At which share of Rb replaced by K does the density of Rb2NiO2 (I4/mmm) reach 3.47 g/cm³, within 0.05 g/cm³? Calculations with PBE in the unnamed plane-wave code should answer this. Keep in mind that runs are restricted to 0, 25, 50, 75 and 100 %.

We start at 0 % and get 3.66 g/cm³. We started at the end of the range, and the result came out too high. That leaves settings on one side only. Next is 25 %, which gives 3.44 g/cm³. Close enough to the target of 3.47 g/cm³. The search ends after two runs. An interpolation between the runs suggests that 3.47 g/cm³ is hit exactly at about 21.6 %.